Search over 17 crystals that contain titanium for a formation energy of −1.356 eV/atom, within 0.060 eV/atom. Method: PET-OMat-S. Program: UPET 0.3.1. One candidate per run. From earlier calculations, the candidates have the following values of mean nearest-neighbour distance.

```
candidate           mean nearest-neighbour distance (Å)
ZrTiCrC (P-6m2)                                  2.3484
Ti5Nb2N7 (C2/m)                                  2.1186
Ti3VAl6Ni2 (P2/m)                                2.5674
TiNbW2Si4 (Pmm2)                                 2.5812
ZrHfTi2N4 (Cmmm)                                 2.2050
HfTiGe (R3m)                                     2.5651
HfTiS4 (P2_1/m)                                  2.4935
TiAlIrRu (P4mm)                                  2.6260
ZrTi2MoSi4 (Pmmm)                                2.5865
ZrTi3Si4 (Cmc2_1)                                2.5072
Hf2Ti3C2N3 (R3m)                                 2.1908
Ti4AlN3 (P6_3/mmc)                               2.1892
Hf4TiB5 (Immm)                                   2.3670
Sc3TiN4 (Pm-3m)                                  2.2215
Ti3AlB (Pm-3m)                                   2.3112
Ti2PN (R-3m)                                     2.2407
TiAlCoMo (Pmmm)                                  2.5841
```

For crystals that contain titanium, mean nearest-neighbour distance and formation energy mostly rise together: a larger mean nearest-neighbour distance, a higher formation energy. This guides which candidate comes next.

TiAlCoMo is calculated first. It gives −0.266 eV/atom. Too high. Next is a crystal with a smaller mean nearest-neighbour distance, Ti3AlB at 2.3112 Å. Result: −0.399 eV/atom. That is too high. So the next candidate has a smaller mean nearest-neighbour distance: Ti5Nb2N7, with 2.1186 Å. It gives −1.539 eV/atom. A linear estimate from the last two results gives a mean nearest-neighbour distance of about 2.1495 Å. The nearest candidate left is Ti4AlN3 (2.1892 Å). Result: −1.498 eV/atom. Too low, so the search moves to a larger mean nearest-neighbour distance. Sc3TiN4 has 2.2215 Å and gives −1.905 eV/atom. The rule of thumb fails for Sc3TiN4. Its result lies further from the target. Other things than the mean nearest-neighbour distance matter too. Search continues. Since the value is too low, the next crystal should have a larger mean nearest-neighbour distance. The choice is Ti2PN, at 2.2407 Å, and it yields −1.343 eV/atom. That matches −1.356 eV/atom. Search done after six runs.